Calculations with PBEsol, run in the unnamed code, are used here to find the uniaxial strain along z that brings the volume per atom of HfC (rock salt) to 12.21 Å³ within 0.02 Å³. Runs are possible at -3, -2.5, -2, -1.5, -1, -0.5, 0, +0.5, +1, +1.5, +2 and +3 %, and at no other settings.

To begin with, a calculation at −2 % yields 11.98 Å³.
The result so far is too low, and physics points the way: stretching a crystal usually gives it more volume. Moving accordingly to −1 % gives 12.10 Å³.
A straight line through the last two runs reaches the target at about −0.08 %. The nearest available setting is 0 %, which gives 12.22 Å³.
That is within the tolerance, so the search ends after three runs.